# Adjusting pressure in BaS (rock salt) until the lattice parameter a matches the target

I want to find the pressure at which the lattice parameter a of BaS (rock salt) reaches 6.340 Å, within 0.010 Å, using PET-OMAD-S calculations in UPET 0.3.1. Runs are possible at 0, 1.5, 3 and 6 GPa and at no other setting.

I started at 1.5 GPa and got 6.277 Å.

Result is too low. From physics, pressure usually shortens the lattice parameters. Next I ran 0 GPa, and it gave 6.346 Å.

This is within tolerance, so the search ends after two runs.